### Selecting crystals of four elements by their minimum direct gap

Calculations with PBEsol in GPAW were used to find which of 14 crystals of four elements has a minimum direct gap of 2.105 eV, within 0.100 eV. We calculated one candidate at a time. The following table reports, for each candidate, the volume per atom obtained in earlier calculations.

```
candidate           volume per atom (Å³)
Mg4TiSnO8 (F-43m)                   10.9
Sc2Cd3SnO8 (Cm)                     13.7
Bi4PIO4 (C2/m)                      19.3
K2NbBiO6 (Fm-3m)                    13.5
NaLaTi2O6 (P4/mmm)                  11.6
Ba3Pb3P4S16 (C2/m)                  23.9
Zn3Pb3Se5S (P3m1)                   28.0
SrSc2HfO6 (P4/mmm)                  12.4
KNaSeO4 (P-3m1)                     15.2
Mg2AlCuSe4 (I-42m)                  23.7
Mg2TiSnO6 (R3)                      10.8
BaCaTi2O6 (P4/mmm)                  12.0
Li2AlGaTe4 (Pc)                     29.6
KNaGa2Te4 (I422)                    29.2
```

In earlier results for crystals of four elements, crystals whose volume per atom is larger mostly have a smaller minimum direct gap. We rely on this trend when selecting candidates.

For the first candidate, Sc2Cd3SnO8, the minimum direct gap came out as 1.243 eV.

Since the value was below the target, we chose a crystal with a smaller volume per atom. The choice was Mg4TiSnO8, at 10.9 Å³, which gave 3.000 eV.

Drawing a straight line through the last two results gives a volume per atom of about 12.3 Å³ for the target. We chose SrSc2HfO6, at 12.4 Å³, and obtained 1.681 eV.

A linear estimate based on the last two results points to a volume per atom of about 11.9 Å³. The next candidate was therefore BaCaTi2O6, at 12.0 Å³, which gave 2.099 eV.

It is therefore the crystal that was looked for. The search required four runs.